**Determination of the thickness of a film with (11-20) faces at which ZrTiN2 (P-6m2) attains a target mean nearest-neighbour distance**

Calculations with PBEsol in Quantum ESPRESSO 7.5 were used to find the thickness of a film with (11-20) faces that brings the mean nearest-neighbour distance of ZrTiN2 (P-6m2) to 2.080 Å within 0.004 Å. Calculations are available only at 4.6, 6.1, 7.6 and 9.1 Å.

Starting at 6.1 Å, the calculation gives 2.034 Å. This is below the target. A single run does not show which direction to take, so a second run was made at 7.6 Å, giving 2.066 Å.

Moving on in the same direction to 9.1 Å gives 2.080 Å. With this result inside the tolerance, the search is complete. It required three runs.